Among 9 point defects in crystals that contain scandium, which one has a defect formation energy equal to 10.269 eV, to within 0.300 eV? We answer this by calculating the defect formation energy of candidates in turn, using r2SCAN in VASP.

The table below gives the outward shift of the neighbours of each candidate, taken from earlier calculations.

```
candidate   crystal structure                                                    defect  mean outward shift of neighbours (Å)
ScAl2GaSe6                 R3         Ga-on-Al antisite (site 1 of 2), cell of 40 atoms                                   0.0
Sc3AlIn2N6               P4mm                Sc vacancy (site 2 of 3), cell of 47 atoms                                   0.1
Sc5Al3N8                 C2/m                Al vacancy (site 2 of 2), cell of 31 atoms                                   0.1
Sc3GaN4                P4/mmm         Ga-on-Sc antisite (site 2 of 2), cell of 32 atoms                                   0.0
Sc4AlN5                  C2/m       N vacancy (next to 2 Al and 4 Sc), cell of 29 atoms                                   0.1
ScInN2                 Pmc2_1                              Sc vacancy, cell of 31 atoms                                   0.4
Sc2BC2                 I4/mmm                               C vacancy, cell of 24 atoms                                   0.0
ScAlInN3                 P3m1                       Al-on-In antisite, cell of 24 atoms                                  -0.1
YSc2InN4                 P2/m  N vacancy (next to 2 In, 3 Sc and 1 Y), cell of 31 atoms                                   0.0
```

Previous results for point defects in crystals that contain scandium suggest that a larger outward shift of the neighbours generally accompanies a higher defect formation energy. The choice of candidate is guided by this.

The first candidate is the Ga-on-Al antisite in ScAl2GaSe6, whose defect formation energy comes out at 1.096 eV. Too low, so a larger outward shift of the neighbours is wanted. We take the Sc vacancy in ScInN2 (0.4 Å), which yields 10.169 eV. This crystal is therefore the one we wanted, found after two runs.